Using UPET 0.3.1 with PET-MAD-S 1.6, we determined which share of Hf replaced by Ti brings the density of HfN (rock salt) to 8.451 g/cm³, allowing a deviation of 0.400 g/cm³. Runs are available at 0, 33.3, 66.7 and 100 % and at no other settings.

The initial setting of 33.3 % results in 11.240 g/cm³. The value is too high. A further run at 100 % was needed to determine the direction of the trend, and gives 5.386 g/cm³.

A straight line through the last two runs reaches the target at about 65 %. The nearest available setting is 66.7 %, which gives 8.485 g/cm³. This lies within the tolerance, and the search ends here.